Aim: among 12 crystals of three elements, find one with a volume per atom of 10.8 Å³, within 0.8 Å³. Candidates are calculated one by one with LDA in VASP. The candidates, with their known mean atomic mass:

```
candidate          mean atomic mass (u)
InAgSe2 (I4/mcm)                     95
GaAlN2 (Pmc2_1)                      31
MgZnTe2 (R3m)                        86
ZnCd3Se4 (Cm)                        90
In2AsP (P3m1)                        84
Fe4Si3C (R3)                         40
CdCN2 (R-3m)                         38
V2GaO4 (spinel)                      34
ZrSiGe2 (Amm2)                       66
Ba2Bi2Se5 (P-3m1)                   121
TaWN (R-3m)                         126
Mg4Sb2Se (P4/mmm)                    60
```

Earlier results suggest a rule for crystals of three elements. Those with a higher mean atomic mass mostly show a larger volume per atom, and the next candidate is picked accordingly. First candidate: InAgSe2. It gives 21.6 Å³. Too high. The next candidate should have a lower mean atomic mass, so Mg4Sb2Se (60 u) is tried. It gives 25.8 Å³. This breaks the rule of thumb, as Mg4Sb2Se lies further from the target. Mean atomic mass is not everything, so the search carries on. Since the value is too high, GaAlN2 is chosen for its lower mean atomic mass of 31 u. Its result is 10.7 Å³. This is the crystal in question, and the search ends.